## Searching among films that contain sulfur for a crystal with a set electron affinity

Which of 13 films that contain sulfur has an electron affinity of 3.3 eV, within 0.1 eV? I calculate the electron affinity with HSE06@PBE in GPAW, one candidate at a time. I took the structures from an earlier relaxation with PBEsol.

From earlier calculations I already have the band gap for every candidate:

| candidate | crystal structure | film | band gap (eV) |
|---|---|---|---|
| ZnHgSeS(11-20) | R3m | 6.1 Å | 2.22 |
| MgZnHgS3(11-20) | P3m1 | 6.0 Å | 2.99 |
| PbS(110) | rock salt | 16.7 Å | 1.36 |
| CdPbS2(11-20) | R-3m | 8.0 Å | 2.02 |
| Li2S(111) | antifluorite | 13.1 Å | 4.40 |
| MgZn3S4(100) | Pmn2_1 | 9.6 Å | 3.94 |
| CdS(11-20) | wurtzite | 4.1 Å | 3.29 |
| Ga2SeS2(010) | Cc | 9.8 Å | 2.52 |
| MgS(001) | – | 10 Å, Mg at the surface | 4.01 |
| CaSO4(110) | F-43m | 9.0 Å | 5.79 |
| Ga4Se5S(010) | – | 12 Å, S at the surface | 2.18 |
| MgCdTeS(11-20) | P3m1 | 8.6 Å | 2.69 |
| Zn4TeSe2S(11-20) | P3m1 | 10.0 Å | 2.54 |

Earlier results for films that contain sulfur show that those with a larger band gap mostly have a smaller value of electron affinity. I use this to choose the next candidate.

The first candidate is MgS(001), with an electron affinity of 2.2 eV.

The result is below the target. Next is Zn4TeSe2S(11-20), with a smaller band gap of 2.54 eV, which gives 3.3 eV.

This is the crystal I was looking for, so the search ends here.